### A crystal with a set longitudinal speed of sound among crystals that contain sulfur

Which of 11 crystals that contain sulfur has a longitudinal speed of sound of 4.76 km/s, within 0.10 km/s? Longitudinal speed of sound is calculated one candidate at a time with MACE-MPA-0 in MACE.

The candidates, with mean atomic mass as already known:

| candidate | structure | mean atomic mass (u) |
|---|---|---|
| Ga2SiS | I-42d | 50 |
| Sn3PbS4 | R-3m | 86 |
| Zn2Hg2SeS3 | R3m | 88 |
| Mg2Zn2SiGeS8 | C2/m | 38 |
| LiCr4AlS8 | F-43m | 36 |
| CaSO3 | Pnma | 24 |
| ZrSiS | P4/nmm | 50 |
| Cd4SnTeS4 | R3m | 82 |
| LaCu3S3 | R-3 | 61 |
| Ba2Hf2S5O | I4/mmm | 81 |
| Ca2SO | Pmma | 32 |

For crystals that contain sulfur, earlier results link a higher mean atomic mass mostly to a lower longitudinal speed of sound, which guides the next choice. Run 1 is ZrSiS, with longitudinal speed of sound at 7.64 km/s. To bring the result down, Zn2Hg2SeS3 was tried, having a higher mean atomic mass of 88 u. It gives 3.67 km/s. Linear estimate from the last two results: mean atomic mass about 78 u. Closest remaining is Ba2Hf2S5O, at 81 u, giving 4.74 km/s. It is within tolerance, so this is the crystal sought.